# Which of the crystals that contain zirconium has the wanted density

We now ask which of 10 crystals that contain zirconium has a density of 15.445 g/cm³, within 0.400 g/cm³. The density is calculated with EAM in LAMMPS 22 Jul 2025, one candidate at a time.

We already know the mean atomic mass of each crystal, and the table gives these values.

```
candidate    structure  mean atomic mass (u)
ZrWMo             Imma                 123.7
MgZr         CsCl type                  57.8
ZrAlNi2        Heusler                  58.9
ZrTiTa12           R-3                 165.0
ZrTi5            P-62m                  55.1
ZrAu4             Pnma                 175.8
ZrAlAg            Imma                  75.4
ZrTi              C2/m                  69.5
ZrW2       cubic Laves                 153.0
ZrPt8           I4/mmm                 183.5
```

Earlier results for crystals that contain zirconium show that those with a higher mean atomic mass mostly have a higher density. We use this to guide the choice of candidates. Our starting candidate is ZrTi. Its density turns out to be 5.703 g/cm³. We are below the target, and a crystal with a higher mean atomic mass comes next: ZrAu4, at 175.8 u. Its result is 15.521 g/cm³. Since this falls within the tolerance, this crystal is the answer, found after two runs.